At which biaxial strain in the (010) plane does ZrCl4 (P2/c) have an in-plane stress of 0.340 GPa, to within 0.070 GPa? We address this with PBE+D3(BJ) calculations in VASP. Calculations could be carried out at -2.4, -1.2, +1.2 and +2.4 % and at no other settings.

Run one is at -1.2 %, with a result of -0.353 GPa. The value obtained so far is too low. Since more stretching needs more tensile stress, the search moves to +2.4 %. This run gives 0.550 GPa. Fitting a straight line to the last two runs points to about +1.6 %. We take +1.2 % as the nearest option. The result is 0.301 GPa. The result falls within the tolerance. In total, the search took three runs.

The runs described above are summarised here in the order in which they were performed.

```
strain (%)  in-plane stress (GPa)
-1.2                       -0.353
2.4                         0.550
1.2                         0.301
```